Calculations with PET-OMat-S in UPET are made for one candidate at a time to find which of 10 crystals that contain nickel has a transverse speed of sound of 2.45 km/s to within 0.05 km/s. For each candidate, the volume per atom from earlier calculations is as follows.

```
candidate    structure  volume per atom (Å³)
CoNiP2            Pmma                  12.2
Fe2Co2NiPd3       P2/m                  13.0
Co3Ni2Pt      I4_1/amd                  11.7
GaNiCu            P3m1                  12.6
CoNi3             R-3m                  10.8
MnCoNi3Pd3       P-4m2                  12.9
Ni3Ag2Sn2         C2/m                  17.5
ZrHfNbNiSi4         P1                  15.7
TiNi2O4         spinel                  10.6
ZrTa5NiGe2        Amm2                  17.2
```

In earlier results for crystals that contain nickel, volumes per atom and transverse speeds of sound mostly moved in opposite directions: a larger volume per atom, a lower transverse speed of sound. This trend guides the selection here.

The search begins with Co3Ni2Pt, for which the result is 2.85 km/s. Since the result is above target, Fe2Co2NiPd3 is chosen for its larger volume per atom of 13.0 Å³. It gives 2.83 km/s. Too high. Moving to a larger volume per atom, ZrHfNbNiSi4 (15.7 Å³) is calculated and yields 2.89 km/s. The result for ZrHfNbNiSi4 moved away from the target, against the rule of thumb. Volume per atom is therefore not the only factor. The search continues. Since the result is above target, Ni3Ag2Sn2 is chosen for its larger volume per atom of 17.5 Å³. It gives 1.48 km/s. Too low. Moving to a smaller volume per atom, ZrTa5NiGe2 (17.2 Å³) is calculated and yields 2.47 km/s. The value agrees with 2.45 km/s within tolerance, which identifies this crystal as the one being searched for.